Target: a transverse strain of −0.747 % for TaNb2VO10 (Pm), within 0.070 %. The setting varied is strain along [010] under uniaxial stress, and each run is carried out with PBE in VASP. The workflow supports runs at the following settings only: -2.4, -1.2, +1.2 and +2.4 %.

Starting at −2.4 % gives a value of 0.786 %. Because a crystal that is stretched in one direction usually shrinks across it and the current value is too high, the workflow selects −1.2 % as the next setting. It returns 0.381 %.

Drawing a straight line through the two most recent points suggests about +2.1 %. The closest setting that can be used is +2.4 %, yielding −0.705 %. As this falls within the tolerance, the search is complete after three runs.